This section determines the strain along [100] under uniaxial stress for which MoAsP (Cmc2_1) has a volume per atom of 16.170 Å³, with a tolerance of 0.010 Å³. The calculations were done with VASP 6.6.1 at the PBE level. Calculations are available only at the following settings: 0, +1.2, +2.4 and +3.6 %.

Run 1 at +3.6 % gives 16.273 Å³. So far the value is too high. It is known that stretching a crystal usually gives it more volume. The next setting is therefore +2.4 %, which gives 16.175 Å³. This meets the target of 16.170 Å³ within the tolerance, and the search stops here.